For Sn2SeS (single layer), the biaxial strain in its plane is sought at which the minimum direct gap comes to 1.047 eV, with a tolerance of 0.006 eV. Each run is a PBEsol calculation in VASP 6.6.1. Calculations are available only at 0, +0.75, +1.5 and +2.25 %.

The initial run is made at 0 % and gives 0.965 eV. A value that is too low at the extreme setting of the range leaves only one direction open. The search continued with +1.5 % and obtained 1.046 eV. This meets the target 1.047 eV within the tolerance, and no further run is needed.